Locating the biaxial strain in the (001) plane that yields the required density in In2AsP (F-43m)

The aim is to find the biaxial strain in the (001) plane at which the density of In2AsP (F-43m) reaches 5.21 g/cm³, to within 0.01 g/cm³. This is determined from calculations with GFN1-xTB in tblite 0.8.0. The settings open to calculation are limited to -2.4, -1.6, -0.8 and 0 %.

The initial calculation, at 0 %, returns 5.11 g/cm³. At this stage the result is too low. It is known that stretching a crystal usually lowers its density, so the search moved to -0.8 %, which gave 5.14 g/cm³. The last two runs, joined by a straight line, reach the target at approximately -2.67 %. The next run is therefore at -2.4 %, which gives 5.20 g/cm³. The result is within the tolerance, and no further runs are needed.